Using VASP with PBEsol, we search for the biaxial strain in the (0001) plane giving Na2LiSbO4 (P-6m2) a mean nearest-neighbour distance of 2.0593 Å, within 0.0009 Å. Any run has to use one of -1, -0.5, 0, +0.5 and +1 %.

The first run, at 0 %, gives 2.0665 Å. Next comes -1 %, chosen because stretching a crystal usually moves its atoms apart and the value so far is too high. This run gives 2.0572 Å. Next comes -0.5 %, between -1 % and 0 %, where the target lies. It gives 2.0619 Å. Among the available settings, none meets 2.0593 Å within the tolerance. The two neighbours -1 % and -0.5 % enclose it, with -1 % closest at 2.0572 Å. Linear interpolation between their results gives about -0.78 %.

For reference, all runs appear in the following table in order of execution.

| strain (%) | mean nearest-neighbour distance (Å) |
|---|---|
| 0 | 2.0665 |
| -1 | 2.0572 |
| -0.5 | 2.0619 |